There are 12 crystals that contain germanium to choose from. We want one with a maximum zone-centre phonon frequency without LO shift of 389 cm⁻¹, give or take 30 cm⁻¹. Each candidate is calculated in turn with CHGNet 0.3.0 in the chgnet package.

Past calculations have worked out the volume per atom for each of these crystals. The table below collects them.

| candidate | volume per atom (Å³) |
|---|---|
| TiGe (zinc blende) | 25.945 |
| MgGeO2 (P3m1) | 14.906 |
| GeSnO4 (Cmmm) | 11.167 |
| V3GeS4O (P-6m2) | 17.490 |
| GeO2 (P4_2/mnm) | 9.740 |
| ZrGeO4 (Pmn2_1) | 11.499 |
| Sr2MnGeO6 (P-3m1) | 13.145 |
| CaTi2GeO6 (Fm-3m) | 11.648 |
| GeSnTeS (R3m) | 26.530 |
| SiGe (P2_1/m) | 22.051 |
| HfSiGeO6 (P2) | 18.306 |
| SiGeSnO6 (P2) | 17.824 |

The choice follows a trend seen in earlier results for crystals that contain germanium. In these crystals, the maximum zone-centre phonon frequency without LO shift mostly falls as the volume per atom rises. A larger volume per atom usually means a lower maximum zone-centre phonon frequency without LO shift.

1. First up is HfSiGeO6, with a maximum zone-centre phonon frequency without LO shift of 1046 cm⁻¹.
2. Too high. GeSnTeS has a larger volume per atom, namely 26.530 Å³, so it comes next. It gives 151 cm⁻¹.
3. A linear estimate puts the ideal volume per atom at about 24.343 Å³. Among those left, TiGe is nearest with 25.945 Å³. It gives 259 cm⁻¹.
4. To bring the value up, we need a smaller volume per atom. SiGe has 22.051 Å³ and gives 435 cm⁻¹.

So the search comes up empty. The wanted volume per atom should sit between 22.051 Å³ and 25.945 Å³. That follows from the results so far and from the rule that guided the search. But none of the remaining candidates lies in that range. The closest was SiGe, with 435 cm⁻¹.